Suppose we need the mean nearest-neighbour distance of B2AsN (P-4m2) to be 1.7692 Å, to within 0.0020 Å. At which biaxial strain in the (001) plane does that happen? Calculations with r2SCAN+rVV10 in VASP can tell us. You cannot pick any value you like here. Runs are possible at -2, -1, 0, +1 and +2 %, and at no other settings.

Starting at −2 %, the result is 1.7592 Å.
So far the value is too low. Since stretching a crystal usually moves its atoms apart, the next setting should lie on the side this points to, so we try −1 %. It gives 1.7701 Å.
Here the result matches the target of 1.7692 Å within the tolerance, and the search ends.